# Choosing the biaxial strain in the (010) plane for a wanted effective hole mass of CsPbBr3 (Pnma)

Which biaxial strain in the (010) plane brings the effective hole mass of CsPbBr3 (Pnma) to 1.371 mₑ, within 0.005 mₑ? PBEsol calculations in GPAW give the answer. Calculations can be done at -1.5, -1, -0.5 and 0 % and at no other settings.

The search starts at 0 %, which gives 1.410 mₑ. Because the first run already sits at the end of the available range and its result is too high, the search continues on the one remaining side with -0.5 %, which yields 1.372 mₑ. The target, 1.371 mₑ, is reached within tolerance, so the search ends here after two runs.